### Band gap of HfO2 (P4_2/nmc) as a function of share of Hf replaced by Ti

This section searches for the share of Hf replaced by Ti that gives HfO2 (P4_2/nmc) a band gap of 3.39 eV, with a tolerance of 0.06 eV. All runs use PBE, as implemented in CP2K 2026.2. Structural relaxation was done separately, with PBEsol, before these calculations. The available settings are limited to 0, 25, 50, 75 and 100 %.

The first run, at 100 %, gives 2.43 eV. The value from the first run, at the end of the range, is too low. The search therefore continues on the one remaining side with 50 %, which yields 3.24 eV. The change was in the right direction, though too small, so 25 % is tried next, with 3.40 eV. This run is within the tolerance, and the search concludes after three runs.